Using the unnamed code with r2SCAN, the ionisation energy was computed candidate by candidate to find which of 11 films with (010) faces that contain sulfur comes to 5.274 eV within 0.060 eV. Earlier calculations provide the mean nearest-neighbour distance of each candidate, as given in the table below.

```
candidate	crystal structure	film	mean nearest-neighbour distance (Å)
InBiS2(010)	P2_1/m	11.1 Å	2.5736
Mg6Se5S(010)	C2/m	11.5 Å	2.5901
Cd2HgSeS2(010)	Cm	8.3 Å	2.5082
Cd4PbS5(010)	C2/m	3.9 Å	2.4951
ZnCd2Hg2S5(010)	Cm	4.1 Å	2.3804
KCSN(010)	Pbcm	16.4 Å	1.7197
SrSO3(010)	P2_1/m	13.1 Å	1.7362
Ag2GeTeS2(010)	Imm2	11.9 Å	2.3694
Ga4CdBi4S(010)	R3m	6.6 Å	2.6295
K4HfCS6(010)	Imm2	17.0 Å	2.3773
Mg2SnS3(010)	Immm	11.0 Å	2.5772
```

In earlier results for films with (010) faces that contain sulfur, a larger mean nearest-neighbour distance usually came with a lower ionisation energy. Candidates were selected with this in mind. The search opens with ZnCd2Hg2S5(010), whose ionisation energy comes out at 6.027 eV. As the value is above the target, Ga4CdBi4S(010) is chosen next for its larger mean nearest-neighbour distance of 2.6295 Å, and it gives 4.541 eV. A linear estimate from the last two results places the target near a mean nearest-neighbour distance of 2.5066 Å, so Cd2HgSeS2(010), at 2.5082 Å the closest among those left, is calculated next. It yields 6.022 eV. The linear estimate based on the last two results is a mean nearest-neighbour distance of about 2.5695 Å. Of the candidates not yet calculated, InBiS2(010) (2.5736 Å) lies nearest and yields 5.286 eV. Thus InBiS2(010) is the crystal sought, with 5.286 eV, found in four runs.